The question for SrS (rock salt) is at which pressure its minimum direct gap reaches 3.138 eV, within 0.010 eV. We answer it with r2SCAN calculations in VASP. For this study, runs are limited to 0, 2, 4, 6 and 8 GPa, with nothing in between.

Starting point: 0 GPa, which gives 3.386 eV. Run one was already at the end of the range, and the value was too high. That leaves one direction to go, so the next run used 2 GPa. Result: 3.315 eV. We are heading the right way, just not far enough yet. At 4 GPa the result is 3.246 eV. The straight line through the two most recent runs hits the target around 7.1 GPa. At 8 GPa, the nearest available setting, we get 3.110 eV. With the target somewhere between 4 GPa and 8 GPa, we pick 6 GPa from that range. It comes out at 3.177 eV. The search ends without a match. 6 GPa and 8 GPa are neighbouring settings whose results bracket 3.138 eV, yet both miss the tolerance. Best available: 8 GPa, with 3.110 eV. Interpolating linearly between them gives about 7.2 GPa.